Question: which strain along [100] under uniaxial stress gives Ti3CrC2N2 (Cmmm) a volume per atom of 9.660 Å³, within 0.005 Å³? It is answered by runs with SevenNet-l3i5 in SevenNet 0.13.0. Runs can be done only at -1, -0.5, 0, +0.5 and +1 %.

At 0 %, the first run gives 9.612 Å³. So far the result is too low, and stretching a crystal usually gives it more volume. This points to +0.5 % as the next setting. It gives 9.635 Å³.

By a linear estimate from the last two runs, the target lies near +1.04 %. The closest setting available, +1 %, gives 9.657 Å³. The search therefore ends here, after three runs, with a result close enough to 9.660 Å³.